**Screening of crystals of space group P4mm for a chosen net spin moment per atom**

One at a time, 11 crystals of space group P4mm are calculated with LDA in SIESTA until one gives a net spin moment per atom of 1.78 μB within 0.05 μB. All structures had previously been relaxed at the PBE level. The table below lists the density of states near the Fermi level of each candidate, known from earlier calculations.

```
candidate,DOS within 0.2 eV of the Fermi level (states/eV per atom)
Mn2Fe3Ni4Pd,0.90
Fe2PdPt,0.78
MnPdPt2,1.21
Fe2CoNi2Pt5,1.13
Co2NiCu4Pt,0.77
FeCo3Ni3Pd,1.22
SrRu2PbO6,0.78
Li3Zn3Cr2,0.54
Zr2HfVN4,0.55
Fe2Co3Cu3,0.84
CoCu2Ag3,0.82
```

Guided by earlier results for crystals of space group P4mm, in which a higher density of states near the Fermi level mostly accompanies a larger net spin moment per atom, the search picks candidates accordingly. Starting with Li3Zn3Cr2 yields 0.95 μB. Next is Mn2Fe3Ni4Pd, whose density of states near the Fermi level of 0.90 states/eV per atom is higher. Its result is 1.81 μB. Since this agrees with the target of 1.78 μB, the search ends with this crystal.